Adjusting strain along [0001] under uniaxial stress to reach a target minimum direct gap for SiC (wurtzite)

The task is to find the strain along [0001] under uniaxial stress at which SiC (wurtzite) has a minimum direct gap of 3.742 eV, to within 0.005 eV. I use PBEsol in VASP for the runs. Only the following settings can be used for a run: -1.5, -1, -0.5 and 0 %.

At 0 %, the first calculation yields 3.848 eV. Because the first run, at the end of the range, gave a value that was too high, I could only move in one direction. I chose −1 % and obtained 3.776 eV. The straight line through the last two results crosses the target at about −1.47 %. At the nearest setting, −1.5 %, I get 3.739 eV. That is within the tolerance, so the search stops here.